Matching a set density within crystals that contain oxygen

The target is a density of 5.846 g/cm³, with a tolerance of 0.100 g/cm³, among 11 crystals that contain oxygen. Each candidate is calculated in turn with MACE-MPA-0+D3(BJ) in MACE.

The mean atomic mass is already known for every candidate and is listed below.

| candidate | structure | mean atomic mass (u) |
|---|---|---|
| Sc2GaInO6 | P-3m1 | 37.0 |
| HgSiO3 | C2/m | 55.3 |
| ZrHfO4 | Pnc2 | 55.6 |
| GaIn3Cu4O8 | C2/m | 49.8 |
| Ta2O5 | Cmmm | 63.1 |
| SnO | Pmn2_1 | 67.4 |
| Li2HfO3 | C2/c | 40.1 |
| ZrSnO4 | I4_1/amd | 45.7 |
| ZrSi2O6 | C222 | 27.0 |
| HgO | zinc blende | 108.3 |
| Y2O3 | R-3c | 45.2 |

Earlier results for crystals that contain oxygen show that those with a higher mean atomic mass mostly have a higher density. This guides the choice of candidates.

A first calculation for HgO yields a density of 9.819 g/cm³. The result exceeds the target. Moving to a lower mean atomic mass, the next candidate is SnO (67.4 u), which gives 5.904 g/cm³. This is the crystal that was looked for, so the search ends here.